Screening crystals that contain titanium for a target density

Search among 12 crystals that contain titanium for a density of 6.108 g/cm³, within 0.200 g/cm³. Method: rev-vdW-DF2 in CP2K 2026.2, one candidate per run. For each candidate the mean atomic mass is known in advance:

```
candidate,structure,mean atomic mass (u)
HfTiTa2Si8,P2,68
ZrHfTiSe6,P3m1,88
HfTiSi3Ge,C2,64
TiTa3C2,C2/m,102
BaTiO3,Amm2,47
ZrTi2N3,Immm,38
Ti2AlC,P6_3/mmc,34
ZrTiTeSe3,P2_1/m,84
PbTiO3,cubic perovskite,61
TiN,rock salt,31
TiO2,rutile,27
TiAg,P4/nmm,78
```

For crystals that contain titanium, earlier results indicate that mean atomic masses and densities mostly rise together. Candidates are chosen accordingly.

1. The first candidate is ZrTiTeSe3, with a density of 5.567 g/cm³.
2. Below target. ZrHfTiSe6, whose mean atomic mass is higher at 88 u, gives 6.058 g/cm³.

This is the crystal that was sought. The search ends.